### Adjusting strain along [100] under uniaxial stress to reach a chosen minimum direct gap in Mg3CdF8 (Cmmm)

Aim of this series: the strain along [100] under uniaxial stress giving Mg3CdF8 (Cmmm) a minimum direct gap of 5.495 eV within 0.008 eV, found from runs with vdW-DF in SIESTA. Geometry: relaxed with PBEsol prior to the calculations recorded here. Runs were possible only at 0, +1.5, +3 and +4.5 %.

A first calculation at 0 % gave 5.554 eV. The first run had used a setting at one end of the range, and its result was too high. Only settings on one side were left, so +1.5 % came next. It gave 5.526 eV. From a straight line through the last two points, the target lay at about +3.2 %. At +3 %, the nearest available setting, the result was 5.492 eV. The result lay within the tolerance, so the search stopped there.